We look for a minimum direct gap of 1.1 eV, within 0.1 eV, among 16 crystals that contain aluminium. The minimum direct gap is calculated with WC in GPAW, one candidate at a time. We did not relax the structures with the same method. That step was done with r2SCAN. The mean atomic mass is already known for every candidate. Here it is:

```
candidate,mean atomic mass (u)
AlGeP (P3m1),44
Li5AlO4 (Pmmn),13
LuYAl2O6 (P-3m1),41
GaAlN2 (Cm),31
GaAlN2 (P3m1),31
AlGaInN3 (Cm),42
AlInSe3 (Cm),76
LuSc2AlO6 (P-6m2),39
InAlSb2 (R3m),96
Al4CO4 (Cmc2_1),20
Al4As3P (Pmm2),45
GaAlN2 (Pca2_1),31
Al2Se2S (Imm2),49
Al6GaP7 (Cm),32
AlInAsP (Pmn2_1),62
AlAgPt2F12 (P-1),47
```

Earlier results give us a rule of thumb for crystals that contain aluminium. When the mean atomic mass is higher, the minimum direct gap is mostly smaller. This guides which candidate we try. The first candidate is Al4As3P. Its minimum direct gap comes out as 1.3 eV. That is too high. So next we pick a crystal with a higher mean atomic mass: AlAgPt2F12, at 47 u. It gives 1.5 eV. AlAgPt2F12 moved us away from the target. The mean atomic mass alone does not decide the result. The search continues. We are above the target. So we look for a higher mean atomic mass. Al2Se2S, at 49 u, gives 2.2 eV. For Al2Se2S, the value went the wrong way. The rule of thumb did not hold here. The mean atomic mass is only part of the story, so we continue. We are above the target. So we look for a higher mean atomic mass. AlInAsP, at 62 u, gives 1.1 eV. It meets the target within the tolerance. We have found our crystal.